For NiPd2PtSi4 (P4mm) we are looking for the biaxial strain in the (001) plane that gives a density of 9.06 g/cm³, with a tolerance of 0.02 g/cm³. The calculations use MACE-MPA-0 in MACE. The list of possible settings is short: -3.6, -2.4, -1.2 and 0 %. Nothing outside that list can be run.

Starting at 0 %, we get 8.79 g/cm³. The result is too low. It helps to recall that stretching a crystal usually lowers its density. Following that, we try -1.2 %, which gives 8.92 g/cm³.

The linear estimate from the last two runs is about -2.5 %. We take -2.4 %, the nearest setting we have, which gives 9.05 g/cm³. This is close enough to 9.06 g/cm³, and we can stop after three runs.